The task is to find which of 10 crystals of space group P-6m2 has a minimum direct gap of 4.0 eV, within 0.1 eV. The minimum direct gap is calculated with HSE06@PBE in GPAW, one candidate at a time. A word on the structures: they were relaxed with r2SCAN before the calculations reported here. The table below gives the mean atomic mass of each candidate, which is known beforehand.

```json
[
  {"candidate": "KCdGeO3F", "mean atomic mass (u)": 42},
  {"candidate": "KCdCO3F", "mean atomic mass (u)": 33},
  {"candidate": "KMgCO3F", "mean atomic mass (u)": 20},
  {"candidate": "CsCdCO3F", "mean atomic mass (u)": 46},
  {"candidate": "NaCdCO3F", "mean atomic mass (u)": 31},
  {"candidate": "SiGe", "mean atomic mass (u)": 50},
  {"candidate": "KCaCO3F", "mean atomic mass (u)": 23},
  {"candidate": "GeSnO4", "mean atomic mass (u)": 43},
  {"candidate": "RbCdCO3F", "mean atomic mass (u)": 40},
  {"candidate": "KCdHCO3", "mean atomic mass (u)": 30}
]
```

In earlier results for crystals of space group P-6m2, the crystals whose mean atomic mass is higher mostly have a minimum direct gap that is smaller. This trend guides the choice.

Starting with KCdGeO3F, we find a minimum direct gap of 2.5 eV. This is too low, so the next candidate should have a lower mean atomic mass: NaCdCO3F, with a mean atomic mass of 31 u. It gives 4.0 eV. Its result lies within the tolerance of the target, so this is the crystal sought, found after two runs.